I searched 12 crystals of space group P4/mmm that contain copper for a Fermi velocity of 4.874 ×10⁵ m/s, allowing 0.200 ×10⁵ m/s either way, calculating one candidate at a time with revPBE in FLEUR MaX-R8.1. I took the crystal structures as relaxed with PBE and did not relax them again. Each candidate is listed below with its mean atomic mass, known in advance.

```
candidate  mean atomic mass (u)
ZnNiCu2                      63
TaCo2Cu                      91
CuMo                         80
CaCuO2                       34
CaCuSe2                      65
TaCu                        122
CaCuS2                       42
CuRe                        125
Zn2NiCu                      63
TiCu                         56
AlCu                         45
NbCu                         78
```

Earlier results show that, among crystals of space group P4/mmm that contain copper, a higher mean atomic mass mostly goes with a lower Fermi velocity. This guided which candidate I tried next.

1. I calculated AlCu first. The result was 9.149 ×10⁵ m/s.
2. Too high. I picked TaCu next, with a higher mean atomic mass of 122 u, and obtained 4.921 ×10⁵ m/s.

The value is close enough to 4.874 ×10⁵ m/s, so this crystal is the one I wanted, found after two runs.